Finding the share of C replaced by Si that brings C (diamond) to a chosen mean nearest-neighbour distance

This search asks which share of C replaced by Si gives C (diamond) a mean nearest-neighbour distance of 1.867 Å, to within 0.060 Å. Each step is a PET-OMat-S calculation in UPET. Each candidate setting must come from this list: 0, 25, 62.5, 87.5 and 100 %.

At 87.5 %, the calculation returns 2.137 Å.

We are above the target but cannot yet tell which way to move, so the next run uses 100 % and returns 2.367 Å.

A linear estimate places the target around 73 %. We take the nearest setting, 62.5 %, and obtain 1.998 Å.

The direction is right, the distance not yet. At 25 %, the value is 1.699 Å.

Neither 25 % nor 62.5 % hits the target within the tolerance, although these neighbouring settings bracket 1.867 Å. The closest result belongs to 62.5 %, at 1.998 Å. Drawing a straight line between the two gives an estimate of about 46 % for where the target lies.